Finding the thickness of a film with (110) faces that gives AlAs (zinc blende) a wanted electron affinity

Here we search for the thickness of a film with (110) faces that gives AlAs (zinc blende) an electron affinity of 4.589 eV, within 0.030 eV, using MS2 in VASP. Before these calculations, the structures had been relaxed with a different method, PBEsol. The choice is limited to 6, 10, 14.1 and 18.1 Å, the only settings at which runs can be made.

The first run, at 14.1 Å, gives 4.508 eV. The result lies below the target. A second run at 18.1 Å shows which way to go: it gives 4.406 eV. The result moved away from the target. The next run is on the other side, at 10 Å, and gives 4.587 eV. This is within the tolerance, so the search stops here.